**Tuning the film height of HfBiCl (single layer) by biaxial strain in its plane**

To find the biaxial strain in its plane at which HfBiCl (single layer) had a film height of 4.11 Å, within 0.01 Å, a series of PET-OMat-S calculations was run in UPET. Runs were possible at 0, +1, +2 and +3 % and at no intermediate or further settings.

The search began at 0 %, which gave 4.15 Å.

Since the first run was at the limit of the range and gave too high a value, every remaining candidate lay on one side of it. The following run used +2 % and returned 4.07 Å.

A straight line through the last two runs reached the target at about +1.0 %. The nearest available setting was +1 %, which gave 4.11 Å.

This met the target: at +1 %, the result was 4.11 Å.